Target: a mean nearest-neighbour distance of 1.8448 Å (tolerance 0.0006 Å) for Ge3N4 (P6_3/m), adjusted through the biaxial strain in the (0001) plane. Method: PBEsol, the unnamed code. Within this data set, the setting takes the values -0.5, 0, +0.5 and +1 % only.

The initial calculation at +0.5 % yields 1.8416 Å.
The result is too low. The side of the next step is fixed by the fact that stretching a crystal usually moves its atoms apart, and the run at +1 % gave 1.8448 Å.
This value lies within the tolerance of the target, and the search stops here.